We had 10 crystals that contain manganese and wanted one with a band gap of 5.6 eV, give or take 0.2 eV. Each candidate took its own HSE06 calculation in VASP 6.6.1, one after the other. We did not relax the structures in these runs. That had been done beforehand with PBEsol.

The table below gave the mean atomic mass of each candidate, known before the search started.

```
candidate  structure  mean atomic mass (u)
CaMnAsF       P4/nmm                    47
HfTiMn2O6         R3                    43
CsMnAs        P4/nmm                    88
MgMn3Se4       P-4m2                    63
MnSeO4          Cmcm                    33
Ba2MnWO6       Fm-3m                    61
Cs2MnF4       I4/mmm                    57
ZrMnO3           R-3                    39
MnBi2Se4        C2/m                   113
K2MnF6         Fm-3m                    27
```

Among crystals that contain manganese, earlier results showed a higher mean atomic mass mostly going with a smaller band gap, and that guided which candidate we picked.

The search began with ZrMnO3, at 4.4 eV.

That was too low, so the next crystal had a lower mean atomic mass. It was K2MnF6, with 27 u, and it gave 5.5 eV.

We stopped at K2MnF6, with 5.5 eV, close enough to 5.6 eV and reached after two runs.